This search looks for the biaxial strain in the (010) plane at which the volume per atom of Y2TaNbO8 (C2) comes to 12.58 Å³, within 0.02 Å³, using PBE in GPAW. For this question, the workflow performs runs at 0, +0.75, +1.5 and +2.25 % and at no intermediate setting.

The search begins at 0 %, with a result of 12.47 Å³. The current result is too low, and stretching a crystal usually gives it more volume. The next run therefore uses +0.75 % and yields 12.59 Å³. This value falls within the tolerance, and the search concludes.